**Looking through crystals that contain indium for a target mean nearest-neighbour distance**

Which of 10 crystals that contain indium has a mean nearest-neighbour distance of 2.6428 Å, within 0.0300 Å? We calculate the mean nearest-neighbour distance with optB86b-vdW in VASP 6.6.1, one candidate at a time. The following table shows the known mean atomic mass of each candidate.

| candidate | structure | mean atomic mass (u) |
|---|---|---|
| InSb | R-3m | 118.3 |
| In6SbAs3P2 | P3m1 | 91.4 |
| Ga3In3WO12 | R3 | 48.9 |
| InSn | NiAs type | 116.8 |
| InS | NiAs type | 73.4 |
| LuIn3 | Cu3Au type | 129.9 |
| In2Ni3Sn | P-6m2 | 87.4 |
| InAg2 | P6_3/mmc | 110.2 |
| AlIn3As4 | Cm | 83.9 |
| Sc2InN3 | P-3m1 | 41.1 |

Earlier results for crystals that contain indium show that those with a higher mean atomic mass mostly have a larger mean nearest-neighbour distance. We use this to guide the choice of the next candidate. A first calculation for LuIn3 gives 3.2260 Å. Since the result is above the target, we look for a lower mean atomic mass. AlIn3As4, at 83.9 u, gives 2.5624 Å. From a linear estimate, a mean atomic mass of about 89.5 u should hit the target. Of the remaining crystals, In6SbAs3P2 is closest at 91.4 u, and its result is 2.6330 Å. The search ends here, as this crystal matches what we were looking for.